The question was which of 10 crystals of the WC type has a Fermi velocity of 6.492 ×10⁵ m/s, within 0.200 ×10⁵ m/s. I calculated the Fermi velocity one candidate at a time with WC in Quantum ESPRESSO 7.5.

Each candidate's mean atomic mass was known in advance:

| candidate | mean atomic mass (u) |
|---|---|
| MoN | 55.0 |
| MoC | 54.0 |
| WN | 98.9 |
| PtMo | 145.5 |
| HfV | 114.7 |
| LuHf | 176.7 |
| WP | 107.4 |
| MoP | 63.5 |
| MoSb | 108.9 |
| MgHf | 101.4 |

Earlier results for crystals of the WC type show that those with a higher mean atomic mass mostly have a lower Fermi velocity, so I used that to guide the choice.

1. I started with MgHf, which gave 3.719 ×10⁵ m/s.
2. Too low, so I picked MoN, whose mean atomic mass of 55.0 u is lower. Its result was 6.378 ×10⁵ m/s.

That puts it within the tolerance, so I stopped the search with this crystal.